The aim was to find the pressure at which the volume per atom of TiMnO3 (R3c) reached 10.61 Å³, within 0.03 Å³. Each run was a rigid-ion Morse calculation in LAMMPS 22 Jul 2025. The calculations could be set up only at the following settings: 0, 2.5, 5, 7.5 and 10 GPa.

A first run was made at 0 GPa, giving 10.75 Å³.

The last value was too high. The next setting, 2.5 GPa, was taken from the side indicated by the fact that pressure lowers the volume per atom, and the run gave 10.61 Å³.

This met the target within the tolerance. In all, two runs were made.